Finding the strain along [111] under uniaxial stress at which Li3Sb (Fm-3m) reaches a chosen volume per atom

Using GPAW 26.7.0 with PBEsol, several runs were made to find the strain along [111] under uniaxial stress at which Li3Sb (Fm-3m) has a volume per atom of 17.40 Å³, allowing a difference of 0.02 Å³. No settings other than -1, -0.5, 0, +0.5 and +1 % can be used in the calculations.

The first run, at 0 %, gives 17.23 Å³.

At this stage the value is too low. Since stretching a crystal usually gives it more volume, the search moved to +1 %, and the calculation there gave 17.40 Å³. This result is close enough to the target of 17.40 Å³, and the search stops after two runs.